The aim is a volume per atom of 10.82 Å³ for Sc4AlN5 (R-3m), within 0.01 Å³, and the strain along [11-20] under uniaxial stress needed for it is determined by calculation (PET-OMat-S, UPET). The choice of setting is confined to -1.5, -1, -0.5 and 0 %, as runs cannot be performed anywhere else.

A first run was made at −0.5 %, giving 10.88 Å³. With the value so far being too high, the search is moved towards −1 %, because stretching a crystal usually gives it more volume. This run gives 10.85 Å³. A straight line through the last two runs reaches the target at about −1.50 %. The nearest available setting, −1.5 %, was run next and gave 10.82 Å³. The search was completed after three runs: −1.5 % gives 10.82 Å³, which meets the target.